For HgTe (zinc blende), we looked for the biaxial strain in the (110) plane at which the density was 7.819 g/cm³, give or take 0.010 g/cm³. We ran PET-MAD-S 1.6 in UPET at one setting after another. We could only run calculations at -3, -2, -1 and 0 %, so we limited the search to these settings.

Our first run was at 0 %. It gave 7.658 g/cm³.

We were too low at this stage. Since stretching a crystal usually lowers its density, we moved to −1 %, on the side that should correct this. That run gave 7.729 g/cm³.

From the last two points, a straight line gave about −2.3 % for the target. The nearest available setting was −2 %. It gave 7.816 g/cm³.

That was close enough, and the search ended here.

The runs described so far are gathered in the following table, in the order in which they were done.

```
strain (%)  density (g/cm³)
0                     7.658
−1                    7.729
−2                    7.816
```